## The share of Zn replaced by Cd that gives ZnS (zinc blende) a chosen band gap

The task is to find the share of Zn replaced by Cd that brings the band gap of ZnS (zinc blende) to 1.937 eV, within 0.070 eV. Each run uses HSE06 in Quantum ESPRESSO. Before these calculations, a relaxation with r2SCAN fixed the crystal structures. Runs are possible at 0, 25, 50, 75 and 100 % only.

The initial setting is 75 %, and the result is 2.148 eV.

The value is too high, and a single run gives no direction, so the next run uses 100 %. It yields 1.901 eV.

This meets the target of 1.937 eV within the tolerance, so no further run follows.

Interpolation between the runs places exactly 1.937 eV at about 96.4 %.